**A search among films with (010) faces for a wanted value of ionisation energy**

Among 11 films with (010) faces, I looked for one with an ionisation energy of 4.865 eV (within 0.100 eV), calculating candidates one by one with r2SCAN in VASP. The band gap of each candidate is known from earlier calculations and is listed below.

| candidate | crystal structure | film | band gap (eV) |
|---|---|---|---|
| Ge2TeSe(010) | Cm | 6.1 Å | 0.93 |
| Sc4AlN5(010) | Immm | 6.7 Å | 0.86 |
| YScInN3(010) | Imm2 | 9.5 Å | 1.66 |
| V2CdO6(010) | C2/m | 5.4 Å | 2.96 |
| BaAg2SnS4(010) | I222 | 3.6 Å | 2.40 |
| MgGeP2(010) | Pna2_1 | 4.1 Å | 1.80 |
| SiGe5(010) | Imm2 | 6.1 Å, H-capped | 1.65 |
| HfSiO4(010) | Cmmm | 13.1 Å | 2.20 |
| Ca2PbO4(010) | Pbam | 9.7 Å | 2.06 |
| Al2InSb3(010) | Imm2 | 13.5 Å | 0.87 |
| MgCdHgTe3(010) | Imm2 | 4.6 Å | 1.93 |

The choice of the next candidate is guided by earlier results for films with (010) faces, in which a larger band gap mostly coincided with a higher ionisation energy.

The calculation for Sc4AlN5(010), the first candidate, gives 3.800 eV. Since the result is below the target, I chose a crystal with a larger band gap, namely SiGe5(010) (1.65 eV), which gave 4.816 eV. This crystal is therefore the one that was sought.